The task is to identify which of 10 phosphorus-doped crystals has a maximum gap near the Fermi level of 0.43 eV, within 0.05 eV. The maximum gap near the Fermi level is calculated with r2SCAN+D3(BJ)-ATM in the unnamed plane-wave code, one candidate at a time. The table below lists the distance to the site's neighbours of the candidates, taken from earlier calculations.

```json
[
  {"candidate": "Bi2TeI", "crystal structure": "R-3m", "defect": "P-doped, cell of 32 atoms", "mean distance to neighbours (Å)": 2.7308},
  {"candidate": "Ba2LaSbO6", "crystal structure": "R-3", "defect": "P-doped, cell of 40 atoms", "mean distance to neighbours (Å)": 2.3618},
  {"candidate": "InSiTe3", "crystal structure": "P-31m", "defect": "P-doped, cell of 30 atoms", "mean distance to neighbours (Å)": 2.2159},
  {"candidate": "WMo3S8", "crystal structure": "Pmm2", "defect": "P-doped, cell of 24 atoms", "mean distance to neighbours (Å)": 2.4097},
  {"candidate": "MoSe2", "crystal structure": "R3m", "defect": "P-doped, −0.75% biaxial strain in the (0001) plane, cell of 36 atoms", "mean distance to neighbours (Å)": 2.3964},
  {"candidate": "Sr3Al2O6", "crystal structure": "I4/mmm", "defect": "P-doped, cell of 44 atoms", "mean distance to neighbours (Å)": 2.2294},
  {"candidate": "ZnGeO3", "crystal structure": "R3c", "defect": "P-doped, cell of 40 atoms", "mean distance to neighbours (Å)": 2.1879},
  {"candidate": "Sb2Te2Se", "crystal structure": "R-3m", "defect": "P-doped, cell of 35 atoms", "mean distance to neighbours (Å)": 2.6139},
  {"candidate": "Ca3SiO", "crystal structure": "Imma", "defect": "P-doped, cell of 40 atoms", "mean distance to neighbours (Å)": 3.3249},
  {"candidate": "SiC", "crystal structure": "zinc blende", "defect": "P-doped, cell of 54 atoms", "mean distance to neighbours (Å)": 1.8228}
]
```

Among phosphorus-doped crystals, a larger distance to the site's neighbours has in earlier results mostly gone with a smaller maximum gap near the Fermi level, and the selection is guided accordingly.

1. P-doped ZnGeO3 is calculated first. Its maximum gap near the Fermi level is 1.15 eV.
2. Since the result is too high, the search moves to a larger distance to the site's neighbours. The candidate P-doped Sb2Te2Se, whose distance to the site's neighbours is 2.6139 Å, gives 0.31 eV.
3. The last two results, joined by a straight line, point to a distance to the site's neighbours of about 2.5530 Å. Calculation for the nearest remaining candidate, P-doped WMo3S8 with 2.4097 Å, returns 0.43 eV.

It is thus the crystal that was sought, and the search ends here.